**Crystals of space group R-3m that contain oxygen: matching a target maximum zone-centre phonon frequency without LO shift**

Which of 11 crystals of space group R-3m that contain oxygen has a maximum zone-centre phonon frequency without LO shift of 551.6 cm⁻¹, within 10.0 cm⁻¹? Each candidate is calculated in turn. The calculations use PBEsol in Quantum ESPRESSO 7.5.

For each candidate, the mean nearest-neighbour distance is known from previous calculations. The table collects these values.

```
candidate	mean nearest-neighbour distance (Å)
ScAuO2	2.05
GaInCu2O4	1.90
CaZn3O4	2.18
Ba2CaB2O6	1.73
KLaO2	2.54
KCoO2	2.10
KScO2	2.28
SrZnO2	1.94
InAgO2	2.09
KYO2	2.41
AgBiO2	2.12
```

Among crystals of space group R-3m that contain oxygen, a larger mean nearest-neighbour distance mostly goes with a lower maximum zone-centre phonon frequency without LO shift. Earlier results show this. The choice of candidate follows from it.

First candidate: ScAuO2. The calculation gives 663.9 cm⁻¹.

This lies above the target. The search moves to a larger mean nearest-neighbour distance. The candidate is CaZn3O4 (2.18 Å), and it gives 540.2 cm⁻¹.

A straight line through the last two results puts the target at a mean nearest-neighbour distance of about 2.17 Å. Of the remaining candidates, AgBiO2 comes nearest, at 2.12 Å. It gives 553.0 cm⁻¹.

It matches the target of 551.6 cm⁻¹. The search stops after three runs.